The candidates are 8 crystals of space group R3m that contain selenium, and the target is a bulk modulus of 48 GPa, within 1 GPa. Calculations with PET-MAD-S 1.6 in UPET 0.3.1 treat them one at a time. The table below lists the mean nearest-neighbour distance of every candidate, taken from earlier calculations.

```json
[
  {"candidate": "Mg5Se2S3", "mean nearest-neighbour distance (Å)": 2.4806},
  {"candidate": "Cd4Hg3Te6Se", "mean nearest-neighbour distance (Å)": 2.8012},
  {"candidate": "CdPb3Te2Se2", "mean nearest-neighbour distance (Å)": 3.0637},
  {"candidate": "Be3Cd4Te6Se", "mean nearest-neighbour distance (Å)": 2.5684},
  {"candidate": "Mg2BeCd4Se7", "mean nearest-neighbour distance (Å)": 2.5291},
  {"candidate": "GaIn6Te6Se", "mean nearest-neighbour distance (Å)": 3.0428},
  {"candidate": "ZnHg4Se5", "mean nearest-neighbour distance (Å)": 2.6086},
  {"candidate": "NaBiTeSe", "mean nearest-neighbour distance (Å)": 3.0400}
]
```

The choice is guided by earlier results for crystals of space group R3m that contain selenium: in these, a larger mean nearest-neighbour distance mostly comes with a lower bulk modulus. The search opens with CdPb3Te2Se2, at 44 GPa. A value that is too low calls for a smaller mean nearest-neighbour distance, so Cd4Hg3Te6Se, whose mean nearest-neighbour distance is 2.8012 Å, is calculated next, giving 39 GPa. With Cd4Hg3Te6Se, the result moved the wrong way, a sign that the mean nearest-neighbour distance does not determine everything. The search proceeds nonetheless. Since the result falls short of the target, the next choice is Mg5Se2S3, whose mean nearest-neighbour distance of 2.4806 Å is smaller. It yields 53 GPa. A straight line through the last two results puts the target at a mean nearest-neighbour distance of about 2.5951 Å. Of the remaining candidates, ZnHg4Se5 comes nearest with 2.6086 Å and gives 48 GPa. This crystal meets the target of 48 GPa, so the search ends after four runs.